For GaAs (Pa-3), the biaxial strain in the (111) plane was sought at which the strain normal to the plane equals -2.460 %, within 0.200 %. The answer was obtained from MACE-MPA-0+D3(BJ) calculations in MACE 0.3.16. Calculations are restricted to the settings -3, -1.5, +1.5 and +3 %, and no others can be run.

A value of 2.430 % was obtained from the first run, at -3 %.

So far the value is too high. The next setting, -1.5 %, was picked on the side indicated by the fact that a crystal that is stretched in a plane usually gets thinner across it, and it gave 1.187 %.

A straight line through the last two results gives about +2.9 % for the target. The nearest available setting is +3 %, which gave -2.393 %.

With this result the target of -2.460 % is reached within the tolerance, and the search was ended after three runs.